## Biaxial strain in the (001) plane as a route to a target Fermi velocity in ZnNiCu2 (P4/mmm)

Task: find the biaxial strain in the (001) plane that gives ZnNiCu2 (P4/mmm) a Fermi velocity of 6.513 ×10⁵ m/s, within 0.020 ×10⁵ m/s. The answer comes from PBEsol calculations done in VASP 6.6.1. Only -1.6, -0.8, 0, +0.8 and +1.6 % are possible as settings for the runs.

A first run at 0 % gives 6.636 ×10⁵ m/s.

The result is too high, but a single run does not show the direction. The next run, at -0.8 %, gives 6.515 ×10⁵ m/s. This is within the tolerance. The search is complete.